Using PBEsol in VASP, we look for the biaxial strain in the (10-10) plane at which Al3Sb2As (P3m1) has a band gap of 0.366 eV, give or take 0.007 eV. The settings we can compute are limited to -3, -2, -1 and 0 %.

At 0 %, the first run gives 0.386 eV. A first run at the outermost setting gave a value that was too high. The only way to go from there is toward the other end, so we tried −2 % next and got 0.298 eV. Since the target falls between the runs at −2 % and 0 %, the next run is at −1 %, in between. That gives 0.351 eV. The target of 0.366 eV lies between the results for −1 % and 0 %, which are neighbouring settings, but neither is within the tolerance. The closer one is −1 %, with 0.351 eV. A straight line between the two results reaches the target at about −0.6 %.

All of the runs mentioned above are gathered in the following table, in the order they were made.

| strain (%) | band gap (eV) |
|---|---|
| 0 | 0.386 |
| −2 | 0.298 |
| −1 | 0.351 |